For SiO2 (rutile), I'm looking for the pressure that gives a density of 4.301 g/cm³ ± 0.009 g/cm³, using PBE in Quantum ESPRESSO. The runs are limited to the following settings: 0, 3, 6, 9 and 12 GPa.

Starting at 9 GPa gives 4.262 g/cm³.

The value so far is too low. Since pressure raises the density, the next run goes to 12 GPa, which gives 4.302 g/cm³. This one is inside the tolerance, and the search ends with two runs.